For Ti4Nb2C3N3 (Pm), the mean nearest-neighbour distance depends on the biaxial strain in the (001) plane. Using PBEsol in VASP, we search for the biaxial strain in the (001) plane that gives 2.1375 Å, within 0.0010 Å. Consider only -0.8, 0, +0.8 and +1.6 %, since runs at any other setting are not possible here.

Start with +1.6 %. The result is 2.1490 Å. The value so far is too high. Since stretching a crystal usually moves its atoms apart, the next setting is 0 %. It gives 2.1350 Å.

The target is bracketed by 0 % and +1.6 %. At +0.8 %, inside this interval, the calculation gives 2.1419 Å. The target 2.1375 Å is bracketed by the adjacent settings 0 % and +0.8 %, but no setting gives a result within the tolerance. Of the two, 0 % is closer, at 2.1350 Å. A linear estimate places the target at about +0.29 %.

The complete sequence of runs is summarized below.

| strain (%) | mean nearest-neighbour distance (Å) |
|---|---|
| 1.6 | 2.1490 |
| 0 | 2.1350 |
| 0.8 | 2.1419 |